# Selecting from crystals of two elements by maximum lasting d-shell moment

Among 11 crystals of two elements, the aim is a maximum lasting d-shell moment of 0.248 μB within 0.050 μB. Candidates are calculated one after another with PBEsol+DMFT in w2dynamics 1.1.5 on the bands of Quantum ESPRESSO 7.5. Before these calculations, all structures had been relaxed with r2SCAN. DMFT describes the paramagnet at 600 K. Earlier calculations give the following values of maximum instantaneous d-shell moment for the candidates.

```
candidate   structure  max. instantaneous moment of a d shell (μB)
PtRu2            Immm                                         1.60
TaNi3        P6_3/mmc                                         1.04
CoCu8          I4/mmm                                         1.68
TiGe             Pnma                                         1.64
Ti2S         P6_3/mmc                                         1.62
GaRu3      Cu3Au type                                         1.58
MoGe            P2_13                                         1.77
WMo         CsCl type                                         1.71
RhP2           P2_1/c                                         1.20
MnIr           P4/mmm                                         3.34
Rh2Ir            Immm                                         1.30
```

Guiding the choice is a trend seen in earlier results for crystals of two elements: a larger maximum instantaneous d-shell moment mostly goes with a larger maximum lasting d-shell moment.

The first candidate is TaNi3, with a maximum lasting d-shell moment of 0.035 μB.

This is too low, so a crystal with a larger maximum instantaneous d-shell moment comes next: RhP2, whose maximum instantaneous d-shell moment is 1.20 μB. It gives 0.000 μB.

With RhP2, the result moved away from the target, so factors other than the maximum instantaneous d-shell moment play a part. The search goes on. The next candidate, GaRu3, has a larger maximum instantaneous d-shell moment (1.58 μB), as the last result was too low. It gives 0.279 μB.

That is close enough to 0.248 μB, so the search stops after three runs.